We calculate the band gap of 11 crystals that contain gallium with evGW0@r2SCAN in VASP 6.6.1, one candidate at a time, until one comes within 0.2 eV of 1.5 eV. The structures used here were relaxed beforehand with r2SCAN.

We already have the mean atomic mass of all candidates. Here it is:

\begin{tabular}{lr}
\hline
candidate & mean atomic mass (u) \\
\hline
LiGaO2 (I4\_1/amd) & 27.2 \\
Al3Ga2As4P (Imm2) & 55.1 \\
AlGaO3 (R3c) & 28.9 \\
Ga3SbAsP (Cm) & 72.8 \\
ScGaAg2S4 (I-42m) & 57.3 \\
AlGa2In2P5 (R3m) & 55.1 \\
Ga2CuAgO4 (P-6m2) & 46.9 \\
AlGa2P3 (I-4m2) & 43.2 \\
GaAgHg2Se3S (Cm) & 106.0 \\
AlGa4In3N8 (Pm) & 47.6 \\
MgGa2Se4 (I-42m) & 68.5 \\
\hline
\end{tabular}

In earlier results for crystals that contain gallium, the band gap was mostly smaller where the mean atomic mass was higher. We use that to pick the next candidate.

The first candidate is Al3Ga2As4P, and its band gap comes out at 2.0 eV.

We need to come down, so we try ScGaAg2S4, whose mean atomic mass of 57.3 u is higher. The calculation gives 3.0 eV.

The result for ScGaAg2S4 moved away from the target, against the rule of thumb, so mean atomic mass is clearly not the only thing that matters. We need to come down, so we try Ga3SbAsP, whose mean atomic mass of 72.8 u is higher. The calculation gives 1.4 eV.

Since the value is within the tolerance, this is the crystal the search was meant to find.